This entry determines the share of P replaced by Sb at which InP (zinc blende) attains a band gap of 1.30 eV, within a tolerance of 0.06 eV. The calculations use HSE06 and were run in PySCF. All structures used here were first relaxed with PBEsol. The available settings are restricted to 0, 25, 50, 75 and 100 %, and no intermediate values can be computed.

A first calculation at 25 % yields 0.56 eV. As the result is too low and its dependence on the setting is not yet known, a second run is carried out at 50 %. The value obtained is 0.26 eV.

The last step went in the wrong direction, so the next run is made on the other side, at 0 %. It gives 1.32 eV. The deviation from the target is within the tolerance, and the search ends here.